Objective: find the pressure at which the lattice parameter a of SrZn2Sb2 (P-3m1) reaches 4.4725 Å within 0.0080 Å. Each run is a PBEsol calculation in the unnamed code. Runs are available only at the following settings: 0, 2, 4, 6 and 8 GPa.

At 8 GPa, the calculated value is 4.3133 Å.

As pressure usually shortens the lattice parameters, a value that is too low indicates on which side to continue. The next run uses 6 GPa and yields 4.3462 Å.

A straight line through the last two runs reaches the target at about -1.7 GPa. The nearest available setting is 0 GPa, which gives 4.4756 Å.

This value lies within the tolerance around the target of 4.4725 Å, so the search stops here.

Summary of all runs, in the order carried out:

<table>
<tr><th>pressure (GPa)</th><th>a (Å)</th></tr>
<tr><td>8</td><td>4.3133</td></tr>
<tr><td>6</td><td>4.3462</td></tr>
<tr><td>0</td><td>4.4756</td></tr>
</table>